I want to find which of the 11 films that contain aluminium reaches a band gap of 3.167 eV, within 0.100 eV. To answer this I calculate one candidate at a time with PBE in Quantum ESPRESSO.

Earlier calculations give the mean nearest-neighbour distance for each candidate, as follows.

```
candidate        crystal structure    film  mean nearest-neighbour distance (Å)
Al2O3(11-20)                   R3m   7.6 Å                               1.8062
Li2AlPd(110)                 F-43m   6.5 Å                               2.5527
AlCu(11-20)                WC type   7.0 Å                               2.5003
AlN(10-10)                P6_3/mmc   5.7 Å                               1.8777
ScAlO3(001)                   C2/m   6.4 Å                               1.9314
YScAlN3(11-20)                P3m1   4.8 Å                               2.0535
AlRu(110)                CsCl type   4.2 Å                               2.5778
Sc4AlInN6(010)                Cmmm  20.2 Å                               2.1557
Al2SbP(11-20)                  R3m   4.1 Å                               2.3967
CaAl2Ge2(10-11)              P-3m1  13.0 Å                               2.6258
LiAlO2(11-20)                 R-3m   7.1 Å                               1.8804
```

Earlier results for films that contain aluminium show that those with a larger mean nearest-neighbour distance mostly have a smaller band gap. This relation guides the choice among the candidates.

Starting with YScAlN3(11-20), I obtain a band gap of 0.682 eV. The value lies below the target, which points to a smaller mean nearest-neighbour distance. The next candidate is Al2O3(11-20), with 1.8062 Å, and it yields 3.149 eV. That is within tolerance of the target, so this is the crystal the search was for.